This search covers 8 crystals of three elements. It looks for a density of 6.65 g/cm³, within 0.20 g/cm³. Each run is an LDA calculation in SIESTA for a single candidate.

The candidates and their known mean atomic masses are as follows.

\begin{tabular}{lrr}
\hline
candidate & structure & mean atomic mass (u) \\
\hline
Ni2RuSi6 & P-3m1 & 43 \\
Mo2Se3S & C2/m & 77 \\
Cr2SbTe2 & P6\_3/mmc & 96 \\
Mg6SeS5 & P3m1 & 32 \\
Hf3AlN & Cmcm & 115 \\
Mn2TeSe & P-6m2 & 79 \\
Mg2PbP2 & P-4m2 & 64 \\
Al3P5N8 & Pmm2 & 22 \\
\hline
\end{tabular}

Earlier results cover crystals of three elements. Within this group, the density is mostly higher when the mean atomic mass is higher. This trend guides the next choice. Run 1: Mg6SeS5. Result: 2.32 g/cm³. The result falls short. The search moves to a higher mean atomic mass. The candidate is Mn2TeSe, at 79 u. The result is 7.03 g/cm³. A straight line through the last two results puts the target at a mean atomic mass of about 75 u. Among those left, Mo2Se3S comes nearest, at 77 u. It gives 6.69 g/cm³. This crystal matches the target of 6.65 g/cm³. The search is complete after three runs.